### The strain along [0001] under uniaxial stress at which Ga2CS (R3m) reaches a desired minimum direct gap

We look for the strain along [0001] under uniaxial stress that brings the minimum direct gap of Ga2CS (R3m) to 1.62 eV, within 0.01 eV, using r2SCAN+D3(BJ) calculations in GPAW. Each candidate setting must come from this list: -2, -1, 0, +1 and +2 %.

A first calculation at +2 % yields 1.58 eV.

No setting lies past the first one, and that first run gives a value that is too low. The search therefore turns to the remaining side and tries +1 %, which produces 1.61 eV. The value falls inside the tolerance around the target, which ends the search after two runs.